We want to find, among 9 crystals of space group R-3m that contain fluorine, one with a minimum direct gap of 3.630 eV (within 0.100 eV). Each candidate is calculated in turn using LDA in CP2K. From earlier calculations, the volume per atom of each candidate is already known:

```json
[
  {"candidate": "CuSbF4", "volume per atom (Å³)": 13.0},
  {"candidate": "CuBiF4", "volume per atom (Å³)": 13.4},
  {"candidate": "CdSnF4", "volume per atom (Å³)": 14.1},
  {"candidate": "AgHF2", "volume per atom (Å³)": 13.3},
  {"candidate": "CuAsF4", "volume per atom (Å³)": 11.5},
  {"candidate": "CsBiF4", "volume per atom (Å³)": 18.9},
  {"candidate": "Cs2ZrZn3F12", "volume per atom (Å³)": 16.0},
  {"candidate": "BiOF", "volume per atom (Å³)": 15.0},
  {"candidate": "La2SeCl2F2", "volume per atom (Å³)": 21.3}
]
```

Earlier results for crystals of space group R-3m that contain fluorine suggest that a larger volume per atom usually goes with a larger minimum direct gap, and we use that to guide the choice. First up is CuBiF4, and its minimum direct gap is 0.728 eV. That falls short, so the next candidate is CsBiF4, with a larger volume per atom of 18.9 Å³. Its result is 4.415 eV. That is too high, so the next candidate should have a smaller volume per atom: Cs2ZrZn3F12, with 16.0 Å³. It gives 3.632 eV. That is within tolerance, so this crystal is the answer to the search.